Finding a crystal with a wanted maximum zone-centre phonon frequency without LO shift among crystals of space group R3m that contain sulfur

Using r2SCAN in VASP, I calculated the maximum zone-centre phonon frequency without LO shift for one candidate at a time, to find which of 9 crystals of space group R3m that contain sulfur reaches 215.0 cm⁻¹ within 5.0 cm⁻¹. As a starting point, here are the mean nearest-neighbour distances of the candidates from earlier calculations.

| candidate | mean nearest-neighbour distance (Å) |
|---|---|
| Hg2TeS | 2.637 |
| SnPbSeS | 2.957 |
| PtGeTeS | 2.646 |
| Cu3AsSe3S | 2.317 |
| GeSnTeS | 2.764 |
| AgSbS2 | 2.566 |
| CrCuS2 | 2.281 |
| InCdAsS | 2.573 |
| GePbTeS | 2.822 |

The search was guided by a trend seen in earlier results for crystals of space group R3m that contain sulfur, namely that a larger mean nearest-neighbour distance mostly comes with a lower maximum zone-centre phonon frequency without LO shift.

1. The first candidate was CrCuS2, for which the maximum zone-centre phonon frequency without LO shift came out as 408.7 cm⁻¹.
2. This value is too high. A larger mean nearest-neighbour distance was called for, so I chose GePbTeS, at 2.822 Å, which gave 201.3 cm⁻¹.
3. A straight line through the last two results puts the target at a mean nearest-neighbour distance of about 2.786 Å. Of the candidates left, GeSnTeS comes nearest, at 2.764 Å, and it gave 213.5 cm⁻¹.

That result identifies the crystal I was looking for, and no further candidates were examined.